Question for this entry: at which strain along [11-20] under uniaxial stress does the minimum direct gap of WSeS (P-6m2) come to 1.523 eV (within 0.007 eV)? I answer it with PBE+D3(BJ) runs in GPAW. Runs are possible at -2.25, -1.5, -0.75 and 0 % and at no other setting.

At -0.75 % the result is 1.564 eV.

That is too high, and one run does not tell me which way to go, so I made a second run at -1.5 %. It gives 1.613 eV.

By a straight line through the last two results, the target lies at about -0.12 %. I ran the nearest setting, 0 %, and got 1.520 eV.

Good enough: the result is within tolerance, and I made three runs in total.